**Search for the biaxial strain in the (001) plane that sets the in-plane stress of Ni2PdPtSi4 (Pm)**

Using PBEsol in VASP, runs at several settings of the biaxial strain in the (001) plane are made until the in-plane stress of Ni2PdPtSi4 (Pm) lies within 0.5 GPa of -5.0 GPa. The available settings are limited to -1.6, -0.8, +0.8 and +1.6 %.

A first calculation at -0.8 % gives -2.4 GPa.

Given that more stretching needs more tensile stress and that the present value is too high, the next run uses -1.6 %. Its result is -4.9 GPa.

With this result inside the tolerance, the search is complete after two runs.